### Crystals that contain zirconium: selection by band gap

Goal: a band gap of 0.980 eV, within 0.200 eV, among 11 crystals that contain zirconium. Method PBE, program GPAW with local orbitals, one crystal per run. Crystal structures were relaxed with PBEsol before these calculations.

Mean atomic mass of each candidate, already known:

```
candidate	mean atomic mass (u)
Zr2SiSnO8 (Pmmm)	38.10
ZrTe2 (Fd-3m)	115.47
ZrWC2 (P-6m2)	74.77
ZrHfSi2O8 (I-4)	37.82
ZrHfO4 (P2_1/c)	55.62
ZrSiSe4 (P-4m2)	72.53
ZrHfO4 (Pmmn)	55.62
ZrCoSb (half-Heusler)	90.64
Zr2GaBi (Amm2)	115.29
ZrCoBi (half-Heusler)	119.71
SrZrO3 (Imma)	45.37
```

The choice of candidates relies on earlier results for crystals that contain zirconium, in which a higher mean atomic mass has mostly come with a smaller band gap.

First candidate: ZrHfO4 (P2_1/c). Band gap: 3.578 eV. Above target. The next candidate, ZrCoSb, has a higher mean atomic mass of 90.64 u and returns 1.094 eV. This crystal fits. No further candidates checked.